## Search for a specified minimum optical phonon frequency among crystals of space group Cm that contain phosphorus

The objective is to find, among 14 crystals of space group Cm that contain phosphorus, a crystal whose minimum optical phonon frequency is 159.83 cm⁻¹ within 4.00 cm⁻¹. Each candidate is calculated separately with PBEsol in VASP. The candidates and their bulk modulus, as obtained in earlier calculations, are listed in the table below.

```
candidate   bulk modulus (GPa)
Al5InAs3P3                75.8
Al2GaSbP2                 72.4
B3SbAsP                  135.4
Al2Ga3AsP4                82.7
NaPTeH2O3                 21.5
Al3GaSb3P                 59.1
Al4As2PN                  86.1
KPH2SeO3                  23.6
Al2GaAs2P                 76.3
In6Sb2AsP3                54.3
Al2AsP                    79.3
AlGa2SbP2                 72.1
KPTeH2O3                  19.7
TaNbP4                   171.9
```

Earlier results for crystals of space group Cm that contain phosphorus show that those with a higher bulk modulus mostly have a higher minimum optical phonon frequency. This guides the choice of the next candidate.

Starting with AlGa2SbP2, the calculation yields a minimum optical phonon frequency of 69.96 cm⁻¹.

To raise the result, the next crystal has a higher bulk modulus: TaNbP4, at 171.9 GPa. Its calculation gives 157.43 cm⁻¹.

This satisfies the target: TaNbP4 gives 157.43 cm⁻¹. The search ends here.